### Finding the strain along [001] under uniaxial stress that gives PbSe (rock salt) a chosen density

This section searches for the strain along [001] under uniaxial stress that gives PbSe (rock salt) a density of 7.87 g/cm³, within 0.01 g/cm³, using PBE in GPAW. The available settings are 0, +1.2, +2.4 and +3.6 %. Calculations at any other setting cannot be requested.

We start at 0 % and obtain 7.94 g/cm³.

The current value is too high. Since stretching a crystal usually lowers its density, the next setting has to lie on the side that corrects this, which is +1.2 %. It gives 7.87 g/cm³.

With that, the target is reached within the tolerance and the workflow stops.